The question here is at which biaxial strain in the (111) plane the density of CaTi4Cu3O12 (Im-3) reaches 4.84 g/cm³, within 0.01 g/cm³. We answer it with PET-OMat-S calculations in UPET. Only the settings -1.5, -0.75, 0, +0.75 and +1.5 % were available for the runs.

Starting at 0 %, we obtain 4.92 g/cm³. Because stretching a crystal usually lowers its density, a result that is too high tells us which side of the range to try next. We therefore choose +0.75 % and obtain 4.88 g/cm³. A straight line through the last two runs reaches the target at about +1.50 %. The nearest available setting is +1.5 %, which gives 4.84 g/cm³. This is within the tolerance, and the search ends with three runs in total.